## Matching a set density within a group of crystals that contain tantalum

Which of 12 crystals that contain tantalum has a density of 5.61 g/cm³, within 0.40 g/cm³? The density is calculated with PBE in VASP 6.6.1, one candidate at a time. Each candidate's mean atomic mass is known beforehand and given below.

```
candidate	mean atomic mass (u)
Hf2TaC2N (P-3m1)	96
Ti7TaSiC3 (Cm)	48
HfTa2N3 (P2/m)	97
TaNbAg2O6 (R3)	59
K2TaNbS6 (Fm-3m)	54
TaNbW12 (Cmmm)	177
TaNbRe2Si8 (P-1)	73
TaWN2 (Pmm2)	98
TaMoC2 (P-3m1)	75
TaNb3CO3 (R3m)	65
TiTaO4 (I4_1md)	49
HfTa5N6 (P-31m)	97
```

For crystals that contain tantalum, earlier results link a higher mean atomic mass mostly to a higher density. The next candidate is picked accordingly.

TaMoC2 comes first and yields 11.20 g/cm³. To come down, the search turns to a lower mean atomic mass: Ti7TaSiC3 (mean atomic mass 48 u) yields 5.40 g/cm³. This is the crystal sought. The search took two runs.